## Searching crystals that contain aluminium for a target Young's modulus

Using MACE-MPA-0 in MACE 0.3.16, I calculate the Young's modulus of 10 crystals that contain aluminium one at a time until one gives 47.1 GPa within 7.0 GPa.

For each candidate, the volume per atom is available from earlier calculations:

```
candidate      structure  volume per atom (Å³)
Hf3Ta2Al3       P6_3/mcm                 18.67
Al3Cu2AgO6          C2/m                 10.72
AlInCO            P6_3mc                 13.03
TaAlPt2           P4/mmm                 15.25
AlGa3S6               R3                 18.54
AlNi2As           Pmc2_1                 13.66
Ba10Al10InSn        Pmm2                 32.68
AlInBi2              R3m                 36.17
Al8CoNiCu4Pt2       Fmm2                 13.22
AlIn4N5             R-3m                 12.06
```

For crystals that contain aluminium, a larger volume per atom has mostly gone with a lower Young's modulus in earlier results, and this guided my choice. The first candidate is AlNi2As, with a Young's modulus of 118.5 GPa. To bring the value down, I pick Hf3Ta2Al3, with a larger volume per atom (18.67 Å³), and get 150.9 GPa. Contrary to the rule of thumb, Hf3Ta2Al3 took the value further from the target. The volume per atom clearly does not decide everything, and I go on. To bring the value down, I pick Ba10Al10InSn, with a larger volume per atom (32.68 Å³), and get 46.0 GPa. With this result, the search is complete. This is the crystal I was after.